The task is to find the strain along [100] under uniaxial stress that brings the density of Si2GeSnO8 (C2) to 3.174 g/cm³. A deviation of up to 0.004 g/cm³ is accepted. We use PBE in GPAW. Only the settings -2, -1, 0, +1 and +2 % are available for runs.

First, a run at 0 %. It gives 3.214 g/cm³. A value that is too high calls for a change of setting. Since stretching a crystal usually lowers its density, the change went toward +2 %. This gave 3.173 g/cm³.

This meets the target of 3.174 g/cm³ within the tolerance. The search ends after two runs. The runs suggest, by interpolation, that 3.174 g/cm³ is reached exactly at about +1.95 %.